Our target is a volume per atom of 13.20 Å³ for Al7Cu3Ir2Ru2 (P4mm), with a tolerance of 0.03 Å³. The setting we vary is the biaxial strain in the (100) plane, and each run uses PET-OMAD-S in UPET. In this workflow the setting can take the values -2.4, -1.2, 0, +1.2 and +2.4 % and nothing in between.

Our first setting is 0 %. The result is 13.07 Å³.
The current value is too low. Since stretching a crystal usually gives it more volume, the next setting has to lie on the side that corrects this, which is +1.2 %. It gives 13.22 Å³.
This meets the target within the tolerance, and the search is complete after two runs.
Exactly 13.20 Å³ would correspond to about +1.04 %, interpolated between the runs.